## Searching films that contain antimony for a wanted work function

Among 9 films that contain antimony, I searched for one with a work function of 4.28 eV, to within 0.02 eV, calculating candidates one by one with PBE in VASP.

For reference, here is the mean nearest-neighbour distance of every candidate from earlier calculations.

| candidate | crystal structure | film | mean nearest-neighbour distance (Å) |
|---|---|---|---|
| FeRh2Sb(100) | I4/mmm | 4.0 Å | 2.5980 |
| Na4VSbAs4(010) | I222 | 10.5 Å | 2.6423 |
| Fe2Sb3As(010) | – | 13 Å, As at the surface | 2.4688 |
| SnBi2Sb(11-20) | – | 9 Å, Sn at the surface | 3.0355 |
| PtSb2(10-10) | P-3m1 | 3.5 Å | 2.6212 |
| InNi2Sb(100) | Pmn2_1 | 3.8 Å | 2.3948 |
| YPd2Sb2(100) | P4/nmm | 8.9 Å | 2.7428 |
| YSb(001) | rock salt | 12.4 Å | 3.0600 |
| NiSb2(010) | Pnnm | 15.9 Å | 2.5304 |

For films that contain antimony, earlier results suggest that the work function is mostly smaller when the mean nearest-neighbour distance is larger. I pick the next candidate with this in mind.

1. Starting with PtSb2(10-10), I obtain a work function of 4.75 eV.
2. Too high, so I move to a larger mean nearest-neighbour distance and pick SnBi2Sb(11-20) (3.0355 Å). The result is 4.27 eV.

I stopped here, since this crystal fits the target of 4.28 eV.